Target: a band gap of 2.262 eV ± 0.090 eV, sought among 11 crystals that contain gallium. Each candidate is a separate LAK calculation in VASP 6.6.1. The crystal structures had been relaxed beforehand with r2SCAN, not with the method used for these calculations. Each candidate's mean atomic mass, known in advance, is as follows.

```
candidate,structure,mean atomic mass (u)
Al4GaP5,I-4,33.25
AlGa6InSb8,F-43m,95.89
GaCuS2,Ama2,49.35
Ga3In2Sb5,Imm2,104.76
GaInTe3,P6_3/mmc,113.47
AlGa3InSb5,R3m,95.98
GaAlAs2,Cm,61.64
Ga2Se2S,Cm,65.89
Ga4AsN3,Cm,49.48
AlGaIn2As4,R3m,78.25
Ga3InSb4,Pm-3m,101.38
```

The choice was guided by earlier results for crystals that contain gallium: where the mean atomic mass is higher, the band gap is mostly smaller.

A first calculation for Ga4AsN3 returns 0.000 eV. To bring the value up, a candidate with a lower mean atomic mass is needed. Al4GaP5, whose mean atomic mass is 33.25 u, gives 2.372 eV. With the result too high, the next choice is GaCuS2, which has a higher mean atomic mass (49.35 u). The calculation gives 0.150 eV. The search ended without a match. On the results gathered and the rule that guided the search, the wanted crystal should have a mean atomic mass between 33.25 u and 49.35 u, but none of the untried candidates falls in that range. The closest result was that of Al4GaP5, at 2.372 eV.